## Selection among crystals that contain zirconium of a crystal with a prescribed density

The following question is considered: which of 9 crystals that contain zirconium has a density of 5.93 g/cm³, within 0.10 g/cm³? The density is obtained with PBE in SIESTA, one candidate after another. Values of the mean atomic mass, known beforehand for every candidate, are collected in the following table.

\begin{tabular}{lrr}
\hline
candidate & structure & mean atomic mass (u) \\
\hline
SrZr2SnO6 & P4/mmm & 48.5 \\
ZrHfGe2O8 & I-4m2 & 45.2 \\
ZrZn2GeO6 & R3 & 39.1 \\
ZrTiO4 & P-4m2 & 33.8 \\
ZrB2 & P6/mmm & 37.6 \\
Zr2HfTaGe4 & Pmmm & 104.1 \\
Zr2MoN3 & I4/mmm & 53.4 \\
ZrSiO4 & F-43m & 30.6 \\
ZrTi3O8 & Cmmm & 30.2 \\
\hline
\end{tabular}

For crystals that contain zirconium, a higher mean atomic mass has mostly been found to go with a higher density in earlier results, and the choice of the next candidate is guided accordingly.

The search begins with ZrTiO4, and its density is found to be 5.16 g/cm³. The value is too low. The next candidate is therefore ZrHfGe2O8, whose mean atomic mass is higher, at 45.2 u, and for which 6.19 g/cm³ is obtained. If the last two results are joined by a straight line, the target corresponds to a mean atomic mass of about 42.3 u. Among the remaining crystals, ZrZn2GeO6, at 39.1 u, lies nearest. It yields 5.86 g/cm³. This crystal meets the target of 5.93 g/cm³ within the tolerance and is thus the one that was sought. The search required three runs.